Finding the biaxial strain in the (001) plane that gives Ga2Cu (P4/mmm) the wanted density

We seek the biaxial strain in the (001) plane at which Ga2Cu (P4/mmm) attains a density of 7.449 g/cm³ to within 0.030 g/cm³, determining it through LDA calculations in GPAW. Calculations are available only at 0, +1.5, +3 and +4.5 %, so the answer has to be drawn from these settings.

A calculation at +3 % provides the starting value of 7.355 g/cm³.

The result so far was too low, and since stretching a crystal usually lowers its density, the next run used 0 %, which gave 7.652 g/cm³.

A straight line through the last two runs reaches the target at about +2.1 %, and the nearest available setting, +1.5 %, gives 7.507 g/cm³.

No available setting satisfies the target of 7.449 g/cm³. The results for the adjacent settings +1.5 % and +3 % lie on either side of it without coming within the tolerance, and the nearer of them, +1.5 %, gives 7.507 g/cm³. Interpolating linearly between the two suggests that the target would be reached at about +2.1 %.